The goal is to find which of 14 crystals that contain silver has a Young's modulus of 42.09 GPa, within 5.00 GPa. The Young's modulus is calculated with SevenNet-l3i5 in SevenNet, one candidate at a time. We begin with known values. The following table gives the volume per atom of each candidate from earlier calculations.

| candidate | structure | volume per atom (Å³) |
|---|---|---|
| TaNbAg2O6 | R-3 | 12.565 |
| AgHF2 | R-3m | 14.906 |
| CoAgSb4 | P2_1/c | 23.239 |
| Mg2AgAu | P4/mmm | 18.279 |
| Ag2Au7 | P-31m | 18.086 |
| Cu9Ag3Sn4 | Pm | 15.724 |
| Co3Ni2Ag | P-3m1 | 12.013 |
| ZrAgSiAs | P4/nmm | 17.991 |
| Cu2AgIr | C2/m | 14.235 |
| CuAgSn2 | Pmma | 21.626 |
| AlCuAg2 | Pmm2 | 15.695 |
| CuAgGeTe3 | Cm | 29.891 |
| Al4AgAu3O8 | Imm2 | 11.530 |
| NiCuAgPd | Cm | 14.176 |

Earlier results for crystals that contain silver show a trend. Those with a larger volume per atom mostly have a lower Young's modulus. We use this to guide the choice.

For the first run, I chose Cu9Ag3Sn4. Its calculated Young's modulus is 48.41 GPa. The last result is above the target. So I looked for a larger volume per atom. Ag2Au7 has a volume per atom of 18.086 Å³ and gives 40.97 GPa. The result lies within the tolerance. This crystal is the answer, found after two runs.